At which share of Ga replaced by Si does the lattice parameter a of Ga3Sb2As (Cmc2_1) come to 4.283 Å? The tolerance is 0.006 Å. To answer this, I ran r2SCAN calculations in the unnamed plane-wave code. Runs are possible only at the following settings: 0, 4.17, 8.33 and 16.67 %.

At 0 %, the first run gives 4.219 Å. The first result, taken at the outermost setting, was under the target. The search can only move one way from there, so 4.17 % followed, giving 4.228 Å. The last step went the right way but not far enough. The next run is therefore at 16.67 %, further on. It gives 4.338 Å. Following a straight line through the last two points, the target lies near 10.4 %. The next run is therefore at 8.33 %. It gives 4.279 Å. The result matches 4.283 Å within the tolerance. So the search stops after four runs.

Here are all the runs in the order they were carried out.

| share replaced (%) | a (Å) |
|---|---|
| 0 | 4.219 |
| 4.17 | 4.228 |
| 16.67 | 4.338 |
| 8.33 | 4.279 |